I looked for a crystal among 12 crystals of space group R32 with a bulk modulus of 199 GPa within 10 GPa, calculating one candidate at a time with r2SCAN in the unnamed code. Previous calculations provide the volume per atom for all candidates, as follows:

| candidate | volume per atom (Å³) |
|---|---|
| TaW2N3 | 10.4 |
| W3P2C | 13.1 |
| Ti3Al2Mo3 | 15.7 |
| Nb3W5 | 16.9 |
| Nb3Al2W3 | 16.3 |
| YTlO3 | 14.6 |
| Ta2VN3 | 10.1 |
| Ti3W5 | 16.2 |
| In4Se3S3 | 24.0 |
| Zr3TeS2 | 20.2 |
| W5Mo3 | 16.0 |
| GaInS3 | 20.2 |

The choice of candidates rests on earlier results for crystals of space group R32: those with a larger volume per atom mostly have a lower bulk modulus.

YTlO3 comes first. The calculation gives 141 GPa.

Too low. I moved to a smaller volume per atom with TaW2N3 (10.4 Å³), which gives 386 GPa.

A straight line through the last two results puts the target at a volume per atom of about 13.6 Å³. Of those left, W3P2C comes nearest (13.1 Å³), and it gives 288 GPa.

No crystal was found. Given the results so far and the rule that set the order of the search, the window for the volume per atom is 13.1 Å³ to 14.6 Å³. None of the remaining candidates lies in that window. The closest result: YTlO3, with 141 GPa.